Finding the biaxial strain in the (10-10) plane at which AlGaIn2O6 (R3) reaches a target band gap

Calculations with HSE03 in the unnamed code are used to determine the biaxial strain in the (10-10) plane at which the band gap of AlGaIn2O6 (R3) equals 3.52 eV, within a tolerance of 0.03 eV. Before the present calculations, all structures were relaxed with PBEsol. Only the settings 0, +1.5, +3 and +4.5 % can be used in the calculations.

A first calculation is made at +3 %. The result is 3.18 eV. This is too low. Since a single run does not show in which direction to proceed, a second run is made at +1.5 %. It gives 3.37 eV. According to a straight line through the last two points, the target lies at roughly +0.3 %. At 0 %, the nearest available setting, the value is 3.53 eV. With this value the target of 3.52 eV is met within the tolerance, and the search is finished.